# Determination of the biaxial strain in the (0001) plane at which WSeS (P3m1) attains a specified mean nearest-neighbour distance

At which biaxial strain in the (0001) plane does the mean nearest-neighbour distance of WSeS (P3m1) come to 2.4719 Å, to within 0.0008 Å? This is answered here by PBE+D3(BJ) calculations using GPAW. Calculations are available only at the settings 0, +0.8, +1.6 and +2.4 %.

At 0 %, a value of 2.4615 Å is obtained. A value that is too low has been obtained up to this point. Given that stretching a crystal usually moves its atoms apart, the next run is made at +1.6 %. The result is 2.4718 Å. The target of 2.4719 Å is thus reached within the tolerance, and the search ends here.